### Search among crystals of space group Pmm2 for a given formation energy

This search looked for a crystal among 8 crystals of space group Pmm2 whose formation energy came to −0.308 eV/atom within 0.040 eV/atom, calculating each candidate in turn with PBE in CP2K.

Earlier calculations had already given the mean nearest-neighbour distance of every candidate. These values were as follows.

| candidate | mean nearest-neighbour distance (Å) |
|---|---|
| TaNbCN | 2.24 |
| Si3GeSn4 | 2.60 |
| Na2CdGeO4 | 2.14 |
| GaIn3AsP3 | 2.52 |
| Ti2SnPb3O9 | 2.02 |
| Nb4ZnAl6Ag2Si3 | 2.65 |
| Pb4Te2SeS | 3.08 |
| Hf2Ti3Nb3Si8 | 2.61 |

The choice of candidates followed earlier results for crystals of space group Pmm2, in which a larger mean nearest-neighbour distance mostly came with a higher formation energy. First, TaNbCN was calculated, giving −0.783 eV/atom. The value lay below the target. Si3GeSn4, with a larger mean nearest-neighbour distance of 2.60 Å, was calculated next and gave 0.153 eV/atom. A straight line through the last two results put the target at a mean nearest-neighbour distance of about 2.42 Å. Of the remaining candidates, GaIn3AsP3 (2.52 Å) came nearest and gave −0.291 eV/atom. This was the crystal that had been looked for, and the search ended.